## Adjustment of biaxial strain in the (0001) plane to set the volume per atom of Si3Ge (P3m1)

Target: a volume per atom of 20.28 Å³ for Si3Ge (P3m1), to within 0.10 Å³. Variable: biaxial strain in the (0001) plane. Calculations: PBE, VASP. Calculations are available only at -3, -1.5, 0, +1.5 and +3 %.

Starting at -3 %, the value obtained is 20.07 Å³. It is known that stretching a crystal usually gives it more volume. As the value so far is too low, the search continued with 0 %. The result was 21.13 Å³. Since the results at -3 % and 0 % bracket the target, -1.5 % is tried next and gives 20.59 Å³. No setting meets the tolerance. The neighbouring settings -3 % and -1.5 % bracket the target 20.28 Å³, but neither result is close enough. The closest is -3 %, with 20.07 Å³. Linear interpolation between the two results reaches the target at about -2.4 %.